# Matching a wanted in-plane Young's modulus within a set of sheets that contain gallium

We want to find, among 9 sheets that contain gallium, a crystal whose in-plane Young's modulus is 66.40 N/m, allowing 0.80 N/m. The in-plane Young's modulus is calculated for one candidate after another with PBE in the unnamed code.

The table below gives the mean nearest-neighbour distance of the candidates, as found in earlier calculations.

\begin{tabular}{lr}
\hline
candidate & mean nearest-neighbour distance (Å) \\
\hline
Ga2In2Te2SeS & 2.548 \\
AlGaTe2 & 2.602 \\
GaInSe2 & 2.592 \\
Ga4Te2SeS & 2.493 \\
GaIn3Te2SeS & 2.614 \\
Ga2SeS & 2.428 \\
GaInS2 & 2.460 \\
GaInTe2 & 2.723 \\
GaInTe3 & 2.745 \\
\hline
\end{tabular}

For sheets that contain gallium, earlier results suggest that where the mean nearest-neighbour distance is larger, the in-plane Young's modulus is mostly lower. That points us toward the next candidate. First we calculate GaInTe2 and obtain 44.58 N/m. The result falls short of the target. Next comes Ga4Te2SeS, with a smaller mean nearest-neighbour distance of 2.493 Å, and it gives 59.95 N/m. Since the value is too low, we pick a candidate with a smaller mean nearest-neighbour distance. That is Ga2SeS, at 2.428 Å, which yields 70.97 N/m. Treating the last two results as lying on a straight line, we expect the target near a mean nearest-neighbour distance of 2.455 Å. We take GaInS2, whose mean nearest-neighbour distance of 2.460 Å is closest, and get 61.44 N/m. The search closes here without finding the crystal. From what we have computed, and from the rule that steered us, its mean nearest-neighbour distance ought to lie between 2.428 Å and 2.460 Å. There is, however, no remaining candidate in that range. Of everything tried, Ga2SeS came closest, with 70.97 N/m.